We want to find the share of Se replaced by S at which GeSe (Pnma) has a band gap of 1.195 eV, to within 0.020 eV. The calculations use r2SCAN-L in VASP 6.6.1. The geometries come from an earlier relaxation with r2SCAN+rVV10. In this set of calculations, runs are possible at 0, 25, 50, 75 and 100 % and nowhere in between.

Starting at 0 %, we obtain 1.030 eV.

We started at the edge of the range and landed too low. From here the search can only go one way, so we try 25 %. This gives 1.133 eV.

Drawing a straight line through the last two results, we expect the target at about 40 %. At 50 %, the nearest setting we can use, the result is 1.236 eV.

No setting works here. The settings 25 % and 50 % are neighbours, and the target 1.195 eV falls between their results without either being close enough. The best we can do is 50 %, at 1.236 eV. Interpolating linearly, the target would be hit at about 40 %.